At which shear strain between [001] and [110] the minimum direct gap of LiBr (rock salt) comes to 4.92 eV, within 0.01 eV, is settled here by calculations with PBEsol in VASP. Within this work, runs are possible at 0, +1.8, +3.6 and +5.4 % and at no other settings.

The first run, at +5.4 %, gives 4.79 eV. Because the opening run already used the outermost setting and came out too low, the search could move in one direction only. The next run used +1.8 %, with the result 4.92 eV. Since this result is close enough to the target of 4.92 eV, the search ends.